I looked among 12 crystals that contain indium for a band gap of 1.778 eV, within 0.090 eV. The band gap was calculated for one candidate after another, with revPBE in Quantum ESPRESSO 7.5. Before the calculations, the crystal structures had been relaxed with PBEsol. Below, each candidate is listed with its known mean atomic mass.

| candidate | structure | mean atomic mass (u) |
|---|---|---|
| InAs | wurtzite | 94.9 |
| Ga3InO6 | R3 | 42.0 |
| GaInO3 | R-3 | 46.5 |
| Ga5InN6 | Cm | 45.6 |
| LaGaInNi | Cmmm | 95.5 |
| InCuO3 | R3m | 45.3 |
| Ga5InSb6 | Cm | 99.5 |
| AlGaIn2As4 | Cm | 78.3 |
| LaGaInPd | Cmmm | 107.5 |
| MgGa2In2CdO8 | Cm | 45.3 |
| ScInO3 | C2/m | 41.6 |
| GaInAsN | R3m | 68.4 |

I relied on a trend seen in earlier results for crystals that contain indium: where the mean atomic mass is higher, the band gap mostly falls.

For the first candidate, LaGaInNi, the band gap is 0.000 eV. Too low, so I looked for a lower mean atomic mass and took GaInO3 (R-3) (46.5 u). The result is 1.895 eV. That is too high, so I turned next to a crystal with a higher mean atomic mass: GaInAsN, whose mean atomic mass is 68.4 u. It gives 0.000 eV. Outcome of the search: no crystal found. Judging from the results and the rule I followed, the mean atomic mass of the wanted crystal should lie between 46.5 u and 68.4 u, yet no remaining candidate has a value there. Closest result: GaInO3 (R-3), 1.895 eV.